A target energy above the undeformed crystal of 9.0 meV/atom for GaSb (zinc blende), within 0.6 meV/atom, is approached by varying the biaxial strain in the plane normal to [111], with each run computed using r2SCAN in the unnamed plane-wave code. Only the settings +0.42, +0.83, +1.67, +2.08 and +2.5 % were accessible to the calculations.

An initial run at +1.67 % yields 6.0 meV/atom.

The current value was too low. Given that the energy rises as the crystal is deformed further, a run at +2.08 % was carried out, and 9.2 meV/atom was found.

The target of 9.0 meV/atom is thus met within the tolerance, and no further runs were required.